We now seek, among 8 crystals that contain zinc, a crystal with an effective electron mass of 0.134 mₑ, allowing 0.008 mₑ. The effective electron mass is obtained with vdW-DF-C09 in SIESTA 5.4.2 for one candidate after another. The geometry of each crystal comes from an earlier relaxation with r2SCAN, which is a different method from the one used here.

Previous calculations provide the band gap for all candidates. They are shown in the table that follows.

| candidate | structure | band gap (eV) |
|---|---|---|
| Mg3ZnSi2Ge2O12 | P1 | 3.131 |
| MgZnSe2 | P3m1 | 1.794 |
| MgZn7O8 | Cm | 1.155 |
| MgZnSiGeO6 | Cc | 3.282 |
| MgZn3S4 | Pm | 2.493 |
| Zn4Si3GeN8 | P-4 | 3.086 |
| MgZnCdO3 | Cmc2_1 | 0.967 |
| MgZn3Si2Ge2O12 | P1 | 3.072 |

Earlier results for crystals that contain zinc show that those with a larger band gap mostly have a larger effective electron mass. This guides the choice of the next candidate.

For Zn4Si3GeN8, the first candidate, the calculation gives an effective electron mass of 0.288 mₑ. The result lies above the target. We therefore turn to a crystal with a smaller band gap, namely MgZnSe2 (1.794 eV), and obtain 0.137 mₑ. The result meets the target of 0.134 mₑ within the tolerance, and this crystal is the one sought.